Among 16 crystals with the zinc-blende structure, the search is for a crystal with a band gap of 0.54 eV, within 0.10 eV, and the candidates are taken one by one and calculated with LDA using the unnamed code.

Earlier calculations have already provided the shortest interatomic distance for every candidate, and these values are collected below.

```
candidate,shortest distance (Å)
HgSe,2.626
HgTe,2.787
BeS,2.077
CdSe,2.601
InAs,2.609
SiC,1.874
CdS,2.493
HgS,2.517
MgTe,2.757
BeTe,2.405
InP,2.523
BAs,2.049
GaN,1.929
InSb,2.793
BN,1.550
GaAs,2.426
```

For crystals with the zinc-blende structure, earlier results indicate that a larger shortest interatomic distance mostly comes with a smaller band gap. This relation is used to direct the search.

1. For the first candidate, BN, the result is 4.39 eV.
2. Since this is too high, a crystal with a larger shortest interatomic distance is taken next: HgSe, with a shortest interatomic distance of 2.626 Å, which gives 0.00 eV.
3. A linear estimate based on the last two results suggests a shortest interatomic distance of about 2.494 Å. Of the remaining crystals, CdS (2.493 Å) lies nearest to this, and its result is 0.95 eV.
4. From a straight line through the last two results, the target should correspond to a shortest interatomic distance of roughly 2.550 Å, and the nearest remaining candidate, InP with 2.523 Å, gives 0.58 eV.

This crystal thus meets the target of 0.54 eV, which concludes the search.